### Screening of crystals of space group Amm2 that contain carbon for a target shear modulus

Among 13 crystals of space group Amm2 that contain carbon, a crystal with a shear modulus of 57.01 GPa (tolerance 5.00 GPa) is sought. Candidates are calculated one after the other with PET-OMAD-S using UPET. The volume per atom of each candidate is known from earlier calculations and is listed in the following table.

<table>
<tr><th>candidate</th><th>volume per atom (Å³)</th></tr>
<tr><td>HfTi3CN</td><td>13.195</td></tr>
<tr><td>KBC7</td><td>12.962</td></tr>
<tr><td>TaW2CN2</td><td>10.387</td></tr>
<tr><td>Zr3HfCN3</td><td>11.907</td></tr>
<tr><td>Ta2NbCN2</td><td>11.471</td></tr>
<tr><td>Si7C</td><td>17.240</td></tr>
<tr><td>Ti2NbCN2</td><td>9.933</td></tr>
<tr><td>V6BC3</td><td>9.039</td></tr>
<tr><td>Ta2Nb3C5</td><td>11.322</td></tr>
<tr><td>Na4Au2SeC</td><td>20.114</td></tr>
<tr><td>Nb3CN2</td><td>11.505</td></tr>
<tr><td>BaBC7</td><td>12.895</td></tr>
<tr><td>Sc3ZrB2C4</td><td>11.515</td></tr>
</table>

In earlier results for crystals of space group Amm2 that contain carbon, the volume per atom and the shear modulus mostly change in opposite directions: a larger volume per atom is accompanied by a lower shear modulus. The choice of candidates follows this trend.

The first crystal calculated is Sc3ZrB2C4, with a shear modulus of 75.61 GPa.

As the value lies above the target, BaBC7 is selected, having a larger volume per atom of 12.895 Å³. It gives 82.72 GPa.

The result for BaBC7 moved away from the target, contrary to the rule of thumb, so the volume per atom is evidently not the only factor. The search is continued. Since the result is too high, a larger volume per atom is required. The candidate HfTi3CN (13.195 Å³) gives 124.29 GPa.

For HfTi3CN, the rule of thumb fails, as the result departs from the target. Other factors besides the volume per atom must play a part, and the search proceeds. As the value lies above the target, Si7C is selected, having a larger volume per atom of 17.240 Å³. It gives 59.37 GPa.

This crystal is accordingly taken as the one that was looked for, and no further crystals are examined.